For PbBr2 (R-3m), which number of layers gives a band gap of 3.50 eV, within 0.02 eV? We answer this with calculations in the unnamed plane-wave code, using HSE06. The calculations use structures that had previously been relaxed with rVV10. Calculations can be run only at the following settings: 1, 2, 3 and 5 layers.

We begin at 2 layers, which gives 3.57 eV.

Too high, then. Since one run alone does not indicate the direction, we make a second at 3 layers and obtain 3.50 eV. That is close enough to the target to count, and the search ends here.